# The band gap of crystals that contain gallium: locating a match

We look for a crystal with a band gap of 1.21 eV within 0.05 eV among 16 crystals that contain gallium. Each candidate gets its own PBEsol calculation in Quantum ESPRESSO 7.5. From earlier calculations we already know the formation energy of every candidate. The table collects these values.

```json
[
  {"candidate": "AlGaIn4As6", "structure": "Cm", "formation energy (eV/atom)": -0.24},
  {"candidate": "AlGaPdPt", "structure": "P4mm", "formation energy (eV/atom)": -0.73},
  {"candidate": "GaB3P4", "structure": "Cm", "formation energy (eV/atom)": -0.26},
  {"candidate": "AlGaInSb3", "structure": "P3m1", "formation energy (eV/atom)": -0.09},
  {"candidate": "Zn2GaInO5", "structure": "P6_3/mmc", "formation energy (eV/atom)": -1.67},
  {"candidate": "Ga4As3P", "structure": "Cm", "formation energy (eV/atom)": -0.32},
  {"candidate": "GaInSbN", "structure": "Pmm2", "formation energy (eV/atom)": 0.06},
  {"candidate": "Al2Ga2As3P", "structure": "P-4m2", "formation energy (eV/atom)": -0.40},
  {"candidate": "Sc2GaInN4", "structure": "I4/mmm", "formation energy (eV/atom)": -0.98},
  {"candidate": "AlGaSe3", "structure": "Cm", "formation energy (eV/atom)": -0.61},
  {"candidate": "ScGaN2", "structure": "P-3m1", "formation energy (eV/atom)": -1.12},
  {"candidate": "KGaO2", "structure": "R-3m", "formation energy (eV/atom)": -1.78},
  {"candidate": "Ga4AsP3", "structure": "R3m", "formation energy (eV/atom)": -0.38},
  {"candidate": "YSc5GaN7", "structure": "Cm", "formation energy (eV/atom)": -1.74},
  {"candidate": "Ga3InSb4", "structure": "P3m1", "formation energy (eV/atom)": -0.09},
  {"candidate": "Ga4SbAsP4", "structure": "R3m", "formation energy (eV/atom)": -0.16}
]
```

Earlier results for crystals that contain gallium show that those with a higher formation energy mostly have a smaller band gap. We use this to guide the choice.

1. Ga4As3P comes first. Its band gap is 0.70 eV.
2. The result falls short of the target. Next comes AlGaPdPt, whose formation energy is lower at -0.73 eV/atom, and it yields 0.00 eV.
3. Contrary to the rule, AlGaPdPt lands further from the target, so other factors besides the formation energy matter. We continue. We need a lower formation energy and take Zn2GaInO5, with -1.67 eV/atom. It returns 1.24 eV.

With this the target 1.21 eV is reached, and this crystal is our answer. The search uses three runs.